Which of 14 crystals that contain gallium has a density of 6.90 g/cm³, within 0.10 g/cm³? I calculate the density with AM05 in VASP, one candidate at a time. The table below gives the mean atomic mass of each candidate, which is known in advance.

| candidate | mean atomic mass (u) |
|---|---|
| GaAlAs2 (P3m1) | 61.6 |
| AlGaAg2S4 (I-4) | 55.1 |
| LaGaGe (I4_1md) | 93.8 |
| LaGa3Pt (I4mm) | 108.6 |
| GaAs (zinc blende) | 72.3 |
| GaH2F (P4/mmm) | 22.7 |
| GaInCu2O4 (P-3m1) | 47.0 |
| CaLiGa (P-6m2) | 38.9 |
| GaInSe2 (Pmn2_1) | 85.6 |
| AlGa2As3 (Imm2) | 65.2 |
| ScAl2GaN4 (P4/mmm) | 28.1 |
| Al3GaAs2P2 (R3m) | 45.3 |
| GaBAs2 (R3m) | 57.6 |
| KGaTe2 (I-42d) | 91.0 |

Among crystals that contain gallium, a higher mean atomic mass mostly goes with a higher density, as earlier results show. This tells me which candidate to try.

For Al3GaAs2P2, the first crystal I calculate, the result is 3.47 g/cm³. The result lies below the target. Next I take LaGaGe, with a higher mean atomic mass of 93.8 u, and obtain 6.91 g/cm³. This crystal meets the requirement, so no further candidates need to be checked.